**Tuning the density of Mg2C (antifluorite) by strain along [001] under uniaxial stress**

Calculations with PBEsol, run in Quantum ESPRESSO 7.5, were set up to find the strain along [001] under uniaxial stress at which the density of Mg2C (antifluorite) reached 2.590 g/cm³, give or take 0.005 g/cm³. Only a fixed set of settings was available for the simulations: -3.6, -2.4, -1.2 and 0 %.

The initial run was made at 0 % and gave 2.526 g/cm³. The value so far was too low. Since stretching a crystal usually lowers its density, the next run used -2.4 %, which gave 2.587 g/cm³. This result fell within the tolerance, so no further runs were needed. In all, the search took two runs.